What share of Ga replaced by Al gives Ga2PN (P4/mmm) the wanted density

For Ga2PN (P4/mmm) I look for the share of Ga replaced by Al that brings the density to 4.6 g/cm³, give or take 0.1 g/cm³, using PET-OMAD-S in UPET. Runs are possible at 0, 25, 50, 75 and 100 % only, so I have to work with those points.

Run 1, at 0 %, gives 5.8 g/cm³. The first run already sat at an end of the available settings and gave a value that is too high. Only one direction is left to try. I took 50 %, which gives 4.6 g/cm³. Close enough to 4.6 g/cm³. I stop the search after two runs.